From a set of 14 crystals that contain gallium, a crystal with a minimum direct gap of 1.80 eV, within 0.08 eV, is to be found by successive rSCAN calculations with GPAW. Prior to these calculations, all structures were relaxed with PBEsol. Known values of the mean atomic mass are given for all candidates in the following table.

| candidate | mean atomic mass (u) |
|---|---|
| ScGaCu2O4 (P-3m1) | 38 |
| Ga2AsP (R3m) | 61 |
| Li2Ga2Se3S (Cm) | 53 |
| AlGa2P3 (I-4m2) | 43 |
| GaAs (wurtzite) | 72 |
| AlGa2AsP2 (I-4m2) | 51 |
| AlGaIn2S6 (P-6m2) | 52 |
| AlGaInP3 (Cm) | 51 |
| GaAlP2 (P3m1) | 40 |
| YGa2InO6 (P-3m1) | 44 |
| Al2GaInN4 (P-42m) | 37 |
| AlGa5N6 (P3m1) | 38 |
| AlGaIn2O6 (Cm) | 42 |
| ScGaAs2 (P3m1) | 66 |

Candidates are selected on the basis that, for crystals that contain gallium, earlier results mostly link a higher mean atomic mass with a smaller minimum direct gap.

AlGaIn2S6 is calculated first and gives 0.82 eV.

A lower mean atomic mass is sought next because the value is too low, and ScGaCu2O4, with a mean atomic mass of 38 u, gives 2.03 eV.

Since this result is too high, a crystal with a higher mean atomic mass is selected next: AlGaIn2O6, with 42 u, which gives 2.39 eV.

This result for AlGaIn2O6 runs counter to the rule of thumb, so the mean atomic mass cannot be the sole determining factor. The search continues with the remaining candidates. A higher mean atomic mass is sought next because the value is too high, and AlGa2AsP2, with a mean atomic mass of 51 u, gives 1.82 eV.

This result is within the tolerance, so this crystal was identified as the one sought.